Finding the pressure that gives ScGa2InO6 (P3m1) the wanted maximum zone-centre phonon frequency without LO shift

We want to find the pressure at which ScGa2InO6 (P3m1) has a maximum zone-centre phonon frequency without LO shift of 722 cm⁻¹, give or take 2 cm⁻¹. To find it, we run PBEsol in VASP. The set of possible runs is limited to 0, 2, 4 and 6 GPa.

Starting at 0 GPa, the result is 709 cm⁻¹.

So the opening run was at the edge of the range, and it gave too low a value. There is no room to go further out, which means every remaining candidate is on one side. We take 2 GPa next and get 721 cm⁻¹.

This result is within the tolerance, which ends the search.